We look for a crystal among 11 crystals that contain zirconium whose bulk modulus is 100 GPa, to within 3 GPa. Candidates are calculated one by one with PBE+D3(BJ) in VASP.

We already have the volume per atom of every candidate from earlier calculations. These values are:

| candidate | volume per atom (Å³) |
|---|---|
| ZrHfCl8 (P2) | 27.4 |
| Zr2HfSe6 (P-31m) | 24.3 |
| ZrHf2Se2S4 (C2/m) | 22.5 |
| ZrTiCl8 (P2) | 26.2 |
| ZrSnSe2S2 (Pm) | 24.0 |
| ZrGeTe (P4/nmm) | 21.1 |
| ZrHfSeS3 (Pm) | 22.4 |
| ZrPCl (P3m1) | 22.9 |
| ZrSiS (P4/nmm) | 16.6 |
| ZrHfSe3S (Pm) | 23.7 |
| Zr3HfSe8 (P-3m1) | 24.3 |

Among crystals that contain zirconium, a larger volume per atom has mostly gone with a lower bulk modulus in earlier results. We use this to pick the next candidate.

First we calculate ZrSiS, which gives 140 GPa. Since the result exceeds the target, the next choice is ZrGeTe, whose volume per atom of 21.1 Å³ is larger. It yields 98 GPa. This is the crystal we were looking for, and the search ends here.